## Which strain along [100] under uniaxial stress gives PdPtSi (Amm2) the mean nearest-neighbour distance we want?

In this exercise, we look for the strain along [100] under uniaxial stress at which PdPtSi (Amm2) has a mean nearest-neighbour distance of 2.4450 Å, to within 0.0010 Å. The calculations use r2SCAN in VASP. The settings you can choose from are -1.5, 0, +1.5 and +3 %, and nothing in between can be run.

At -1.5 %, the first calculation gives 2.4516 Å.

With 0 %, the next run gives 2.4445 Å. This is the only direction left, because the first run used the last setting at one end of the range and its value was too high. That meets the target of 2.4450 Å within the tolerance, and the search ends.